## Screening crystals of space group R3m by minimum direct gap

To find which of 11 crystals of space group R3m has a minimum direct gap of 2.4 eV, within 0.1 eV, we run HSE06+D3(BJ) calculations in the unnamed code on one candidate at a time. The crystal structures were relaxed beforehand with another method, PBE. Here are the candidates with their known mean atomic mass:

| candidate | mean atomic mass (u) |
|---|---|
| Si6GeC7 | 23.2 |
| Al4BiSbAs2 | 73.6 |
| AlInAs2 | 72.9 |
| ZnCdO2 | 52.4 |
| CaMg2HgO4 | 44.2 |
| CdZnS2 | 60.5 |
| YSc2AlN4 | 32.7 |
| Ga5As4P | 67.9 |
| Al2Ga3P5 | 41.8 |
| ZnCdTe2 | 108.2 |
| CdHgTeSe | 129.9 |

Earlier results for crystals of space group R3m show that those with a higher mean atomic mass mostly have a smaller minimum direct gap. We use this to guide the choice.

First comes ZnCdTe2: 1.5 eV. Since the value is too low, the next candidate has a lower mean atomic mass: Al4BiSbAs2 with 73.6 u, giving 0.4 eV. Against the rule of thumb, Al4BiSbAs2 took us away from the target. The mean atomic mass alone does not decide the result, so the search goes on. Since the value is too low, the next candidate has a lower mean atomic mass: YSc2AlN4 with 32.7 u, giving 2.4 eV. This is the crystal we were looking for.